Adjusting the biaxial strain in the (001) plane to set the minimum direct gap of Ge3PbSe4 (Pm)

For Ge3PbSe4 (Pm), the goal is a minimum direct gap of 1.70 eV within 0.02 eV, and GLLB-SC calculations in GPAW 26.7.0 are used to find the biaxial strain in the (001) plane that achieves it. The calculations start from structures that had already been relaxed with r2SCAN+rVV10. Runs were possible at -1.5, 0, +1.5 and +3 % and at no other settings, which limits the question to these points.

The first run, at +3 %, gives 1.80 eV.

With the first run at a limit of the range and its value too high, the search could move in one direction only. It turned next to 0 %, and the result was 1.55 eV.

Following a linear estimate of about +1.8 % from the last two runs, we take the closest available setting, +1.5 %, which gives 1.69 eV.

This lies within the tolerance, so the search ends here.